Target: an ionisation energy of 4.85 eV, within 0.06 eV. The candidates are 9 films that contain germanium. We run optB86b-vdW calculations in VASP 6.6.1, one crystal after another. We did not relax the structures again here. They had already been relaxed with r2SCAN. The table below shows the band gap for each candidate. These values come from earlier calculations.

| candidate | crystal structure | film | band gap (eV) |
|---|---|---|---|
| GeSn2Te2Se(11-20) | P3m1 | 4.3 Å | 0.9 |
| Ge3Sn(11-20) | R3m | 8.3 Å, H-capped | 0.7 |
| Ge2N2O(110) | Cmc2_1 | 19.7 Å | 2.2 |
| Si3Ge(100) | Pmn2_1 | 7.8 Å, H-capped | 1.7 |
| CaGaGeH(11-20) | P3m1 | 6.2 Å | 0.3 |
| Ge2SiN4(010) | P2_1/m | 7.6 Å | 1.0 |
| SiGeSn(11-20) | P3m1 | 4.2 Å, H-capped | 1.8 |
| Si3GeSn2(100) | Imm2 | 8.2 Å, H-capped | 0.6 |
| Si2GeSnC2(010) | Cm | 6.9 Å | 0.2 |

Among films that contain germanium, a larger band gap mostly goes with a higher ionisation energy. This comes from earlier results. It helps us pick the next candidate. The first candidate is Si3Ge(100). Its ionisation energy comes out as 4.96 eV. Too high. We move to a smaller band gap and try Ge2SiN4(010) (1.0 eV). The result is 6.02 eV. Against expectation, Ge2SiN4(010) lands further from the target. Other factors besides the band gap play a role. Since the value is too high, we look for a smaller band gap. Si2GeSnC2(010) has 0.2 eV. It gives 4.88 eV. This crystal meets the target of 4.85 eV within the tolerance. We stop here, after three runs.